Selecting crystals of three elements by band gap

Among 10 crystals of three elements, the one sought has a band gap of 0.914 eV, allowing 0.050 eV. Its band gap is obtained candidate by candidate with PBEsol in FLEUR MaX-R8.1. Structural relaxation preceded these calculations and was done with PBE.

Below, the candidates appear with their mean atomic mass, which is known in advance.

| candidate | structure | mean atomic mass (u) |
|---|---|---|
| GaIr2Sb | P-6m2 | 143.98 |
| Mg2Zn3O5 | R3m | 32.47 |
| Fe2CoAg | Pmmm | 69.62 |
| Al5Cu3Ru2 | P4/mmm | 52.77 |
| In5PdSn2 | Pmm2 | 114.74 |
| SiSnC2 | R3m | 42.70 |
| W2MoC3 | R32 | 83.28 |
| HgPbTe2 | P3m1 | 165.75 |
| CdZnS2 | R3m | 60.48 |
| CaRh2O4 | spinel | 44.27 |

In earlier results for crystals of three elements, crystals whose mean atomic mass is higher mostly had a smaller band gap. The search follows this rule within the family.

HgPbTe2 comes first. Its band gap is 0.216 eV. The value is below the target. A candidate with a lower mean atomic mass, In5PdSn2 at 114.74 u, gives 0.000 eV. The rule of thumb fails for In5PdSn2, whose result moved away from the target. The search continues with this in mind, as mean atomic mass is not all that matters. Since the result falls short of the target, SiSnC2 follows, its mean atomic mass being lower at 42.70 u. The result is 0.903 eV. Here the crystal that was looked for is found, and no further candidates are needed.